**Screening crystals that contain carbon by longitudinal speed of sound**

Target: a longitudinal speed of sound of 9.000 km/s, within 0.200 km/s. Candidates: 17 crystals that contain carbon. Each is calculated in turn with PBEsol in the unnamed code.

Earlier calculations give the volume per atom of each candidate:

| candidate | volume per atom (Å³) |
|---|---|
| TaSi3C4 (P3m1) | 11.233 |
| VSiC2 (R3m) | 10.807 |
| TiMo3CN3 (P3m1) | 9.812 |
| TaNb3CN3 (P3m1) | 13.042 |
| YIn3C3 (P6_3/mmc) | 15.991 |
| Nb2VCN2 (Amm2) | 10.101 |
| NbSiC2 (R3m) | 12.144 |
| ScIn3C3 (P6_3/mmc) | 15.156 |
| Si4SnC5 (P3m1) | 11.391 |
| TaNb2CN2 (Amm2) | 10.829 |
| LuIn3C3 (P6_3/mmc) | 15.655 |
| NbMo3CN3 (P3m1) | 10.107 |
| ZrTi2C (Cmmm) | 15.434 |
| Hf3CN2 (P-3m1) | 11.707 |
| TiIn3C3 (P6_3/mmc) | 15.002 |
| Nb2WCN2 (Amm2) | 10.557 |
| TiVC (P4/nmm) | 11.368 |

Earlier results for crystals that contain carbon show that those with a larger volume per atom mostly have a lower longitudinal speed of sound. This guides the choice of candidate.

Nb2VCN2 comes first. Its longitudinal speed of sound is 8.755 km/s. Below the target. TiMo3CN3 has a smaller volume per atom, 9.812 Å³, and gives 9.107 km/s. That matches 9.000 km/s within the tolerance. The search stops after two runs.